To find the biaxial strain in its plane that brings the density of states near the Fermi level of NiSb2Te4 (single layer) to 0.872 states/eV per atom within 0.020 states/eV per atom, runs with PBEsol in GPAW are made at several settings. Structural relaxation preceded these calculations and was done with PBE. Runs could be performed at 0, +1, +2 and +3 % and at no other settings.

The search begins at 0 %, which gives 0.763 states/eV per atom. With the first run placed at the extreme end of the range and its result too low, the search could only move in one direction. +1 % was therefore tried next, giving 0.833 states/eV per atom. On a straight line through the two latest results, the target falls at about +1.6 %, and the run at +2 %, the nearest available setting, gives 0.912 states/eV per atom. No setting met the target. The neighbouring settings +1 % and +2 % bracket the target of 0.872 states/eV per atom, but neither result falls within the tolerance. The closer of the two is +1 %, with 0.833 states/eV per atom, and a straight line between the two results reaches the target at about +1.5 %.